At which pressure does the lattice parameter b of TaSO (Cmmm) reach 8.503 Å, within 0.006 Å? We answer this with calculations using PBE in CP2K 2026.2. For this question, the set of allowed settings is fixed: 0, 2, 4, 6 and 8 GPa.

At 8 GPa, the first run gives 8.441 Å. At this point the result is too low. It is known that pressure usually shortens the lattice parameters. Applying this, the next setting is 4 GPa, and the run gives 8.500 Å. No further runs are needed, because this value is within the tolerance. In total, the search took two runs.